Our target is a mean nearest-neighbour distance of 2.435 Å for PbF2 (fluorite), within 0.007 Å, and the setting to vary is the pressure. Each run is a PBEsol calculation in VASP. The calculations can only be run at a fixed set of settings, however: 0, 5, 10, 15 and 20 GPa.

We begin at 0 GPa, which yields 2.552 Å. Because pressure usually brings the atoms closer together, a value that is too high points towards 10 GPa. Running that setting yields 2.467 Å. If the last two results are joined by a straight line, the target lies at about 13.8 GPa. The nearest setting available, 15 GPa, gives 2.436 Å. The result is within the tolerance, so the search finishes after three runs.